## Finding a target Young's modulus in crystals that contain nitrogen

Goal: among 11 crystals that contain nitrogen, find one whose Young's modulus is 361 GPa within 20 GPa. Calculations use PET-OMat-S in UPET, one crystal at a time. Earlier calculations provide the following values of formation energy for the candidates.

| candidate | structure | formation energy (eV/atom) |
|---|---|---|
| Zr2TaNbC2N2 | Pc | -1.1341 |
| InB4PN4 | R3m | -0.2322 |
| Hf2Nb2N3 | R3m | -1.0977 |
| VMoN2 | P312 | -0.8024 |
| Ta2WCN2 | P-6m2 | -0.6586 |
| RuWN2 | P6_3/mmc | 0.0228 |
| Li3FeN2 | Ibam | -0.4514 |
| AlGa2N3 | Imm2 | -0.8250 |
| YSc3InN5 | Cmmm | -1.4203 |
| GaIn2Sb2N | P3m1 | 0.1815 |
| Fe14CoNiN4 | I4/mmm | -0.0626 |

We use a trend from earlier results for crystals that contain nitrogen: where the formation energy is higher, the Young's modulus is mostly lower.

The first candidate is GaIn2Sb2N. Its Young's modulus comes out as 45 GPa. Since the result is too low, the next candidate has a lower formation energy: AlGa2N3, at -0.8250 eV/atom, giving 279 GPa. From the last two results, a straight line gives about -1.1777 eV/atom for the formation energy. We take Zr2TaNbC2N2 (-1.1341 eV/atom) and get 371 GPa. Zr2TaNbC2N2 meets the target with 371 GPa. The search took three runs.